**Screening crystals that contain aluminium by effective hole mass**

I look for an effective hole mass of 1.021 mₑ, within 0.030 mₑ, among 10 crystals that contain aluminium. The calculations are done with r2SCAN+D3(BJ) in VASP, one crystal at a time.

For each candidate the minimum direct gap is already available from earlier calculations. I list them here.

<table>
<tr><th>candidate</th><th>structure</th><th>minimum direct gap (eV)</th></tr>
<tr><td>AlB6N7</td><td>Fmm2</td><td>4.2</td></tr>
<tr><td>AlIn2Se3</td><td>P1</td><td>1.4</td></tr>
<tr><td>AlAuSe2</td><td>I-42d</td><td>0.7</td></tr>
<tr><td>AlGa2In3Se3S3</td><td>Cm</td><td>1.3</td></tr>
<tr><td>AlGaB2N4</td><td>Cm</td><td>4.5</td></tr>
<tr><td>LaAl2BiO6</td><td>P4_2/mcm</td><td>3.5</td></tr>
<tr><td>ScAlSe3</td><td>P3m1</td><td>1.8</td></tr>
<tr><td>AlB7P8</td><td>Pmm2</td><td>0.8</td></tr>
<tr><td>Al2SeS</td><td>Cm</td><td>2.7</td></tr>
<tr><td>Al8Se5S3</td><td>P3m1</td><td>2.7</td></tr>
</table>

Within crystals that contain aluminium, earlier results point to a trend: the minimum direct gap and the effective hole mass mostly increase together. I choose the next candidate with this in mind.

My first choice is AlIn2Se3, with a result of 0.326 mₑ.

That is too low, so I turn to a crystal with a larger minimum direct gap: AlB6N7, at 4.2 eV. It gives 1.133 mₑ.

A linear estimate from the last two runs gives a minimum direct gap of about 3.8 eV. The closest candidate still available is LaAl2BiO6, at 3.5 eV, and it comes out at 1.022 mₑ.

This is near enough to 1.021 mₑ, and I take this crystal as the one sought.